The aim here is to find the pressure that gives CoBiO3 (P4mm) a lattice parameter a of 3.667 Å, within 0.002 Å. I ran the calculations with PBEsol in GPAW 26.7.0. Runs can be done at 0, 5, 10 and 15 GPa and at no other setting.

The search began at 5 GPa, with a result of 3.682 Å. At this point the result was too high. It is known that pressure usually shortens the lattice parameters, and that told me which side to search on. The next setting was 15 GPa, with a result of 3.652 Å. Drawing a straight line through the last two results, I expected the target near 10.0 GPa. The closest setting I could use was 10 GPa, which gave 3.668 Å. Since this lies within the tolerance, no further runs were needed. The search took three runs in total.

The runs described above appear in the table below, earliest first.

```
pressure (GPa)	a (Å)
5	3.682
15	3.652
10	3.668
```